Among 12 crystals of space group P-3m1, the goal is a volume per atom of 20.652 Å³, within 0.500 Å³. Candidates are calculated individually with CHGNet 0.3.0 using the chgnet package. The mean atomic mass is already known for every candidate, as listed below.

| candidate | mean atomic mass (u) |
|---|---|
| MgCu2SnS4 | 49.79 |
| Mg2Au3 | 127.90 |
| Ga3Pt2 | 119.87 |
| ZrTi2C3 | 37.17 |
| Ba2TiNbS6 | 60.78 |
| NaCu4S4 | 45.05 |
| VMoN2 | 43.73 |
| LiAgSn2 | 88.06 |
| Sn3Te2Se | 115.05 |
| LiAuSn2 | 110.33 |
| Co2PdSi6 | 43.64 |
| Zr2HfN3 | 67.16 |

Earlier results for crystals of space group P-3m1 suggest that a higher mean atomic mass usually goes with a larger volume per atom, and we use that to guide the choice.

The first candidate is Ga3Pt2, with a volume per atom of 17.185 Å³.

That falls short, so the next candidate is Mg2Au3, with a higher mean atomic mass of 127.90 u. Its result is 20.514 Å³.

So this is the one, and the search ends after two runs.